## Matching a target minimum direct gap within a set of crystals of space group I-4

Which of 12 crystals of space group I-4 has a minimum direct gap of 1.08 eV, to within 0.20 eV? To answer this, the minimum direct gap is calculated candidate by candidate with LDA, using VASP.

Values of the mean nearest-neighbour distance from earlier calculations are available for all candidates and are listed below.

```
candidate   mean nearest-neighbour distance (Å)
YInAg2S4                                  2.474
Al2GaInN4                                 1.921
ZnAlGaS4                                  2.263
Hf2SiGeO8                                 1.776
BaCaHfTiO6                                2.088
GeSn5N8                                   1.965
ZnCu2GeS4                                 2.247
ZnAlInS4                                  2.293
Al5As4P                                   2.404
MgSO4                                     1.543
YNbGe2O8                                  1.830
AlGaAg2Te4                                2.640
```

Since earlier results for crystals of space group I-4 show a smaller minimum direct gap mostly accompanying a larger mean nearest-neighbour distance, this relation serves as a guide in the search.

For GeSn5N8, with which the search opens, the result is 0.48 eV.

To raise the value toward the target, a crystal with a smaller mean nearest-neighbour distance is chosen next: YNbGe2O8, at 1.830 Å, which gives 2.99 eV.

By a straight line through the last two results, the target lies near a mean nearest-neighbour distance of 1.933 Å. Al2GaInN4 comes closest among the rest (1.921 Å) and gives 2.23 eV.

In total, three runs were carried out, and the search ends without locating the wanted crystal. From the trend in the results and the guiding rule, its mean nearest-neighbour distance ought to lie between 1.921 Å and 1.965 Å, but the remaining candidates all fall outside this window. The nearest value found belongs to GeSn5N8 and amounts to 0.48 eV.